Locating a crystal with a given minimum direct gap among films with (10-11) faces

Which of 14 films with (10-11) faces has a minimum direct gap of 0.889 eV, to within 0.100 eV? The minimum direct gap is calculated for one candidate at a time, with PBEsol in the unnamed code.

Earlier calculations have already provided the mean nearest-neighbour distance for all the candidates, which are listed here.

| candidate | crystal structure | film | mean nearest-neighbour distance (Å) |
|---|---|---|---|
| MgZn2N2(10-11) | P-3m1 | 12.8 Å | 2.062 |
| CdTiO3(10-11) | R-3 | 4.3 Å | 1.872 |
| SrTa2O6(10-11) | P-31m | 10.4 Å | 1.968 |
| MgGeO3(10-11) | R-3 | 4.1 Å | 1.900 |
| TeS2(10-11) | – | 10 Å, S at the surface | 2.220 |
| ZnGeO3(10-11) | R-3 | 12.4 Å | 1.851 |
| TiZnO3(10-11) | R-3 | 4.2 Å | 1.881 |
| GaInO3(10-11) | R-3 | 8.6 Å | 1.922 |
| Sc2O3(10-11) | P-3m1 | 10.3 Å | 1.973 |
| GeBi2Te2Se2(10-11) | R-3m | 3.6 Å | 2.764 |
| Ag6TeO6(10-11) | R-3 | 10.0 Å | 2.056 |
| Zr2Ge4SeO11(10-11) | – | 12 Å, Se at the surface | 1.905 |
| ZrGe2O6(10-11) | P-31m | 12.4 Å | 1.875 |
| TeSe2(10-11) | – | 10 Å, Se at the surface | 2.474 |

In earlier results for films with (10-11) faces, crystals with a larger mean nearest-neighbour distance have usually had a smaller minimum direct gap. The search makes use of this trend.

Our first candidate, TeSe2(10-11), gives 0.215 eV. Since the value is too low, we try TeS2(10-11), whose mean nearest-neighbour distance is smaller at 2.220 Å. The result is 0.552 eV. A linear estimate from the last two results suggests a mean nearest-neighbour distance of about 1.966 Å. Among those left, SrTa2O6(10-11) is nearest, with 1.968 Å. Its result is 4.384 eV. The result is above the target, so we move to a crystal with a larger mean nearest-neighbour distance. We choose MgZn2N2(10-11) (2.062 Å), which gives 0.337 eV. A straight line through the last two results puts the target at a mean nearest-neighbour distance of about 2.049 Å. Of the remaining candidates, Ag6TeO6(10-11) comes nearest (2.056 Å), and it gives 0.363 eV. The result is below the target, so we move to a crystal with a smaller mean nearest-neighbour distance. We choose Sc2O3(10-11) (1.973 Å), which gives 0.839 eV. This crystal meets the requirement, so no further candidates need to be checked.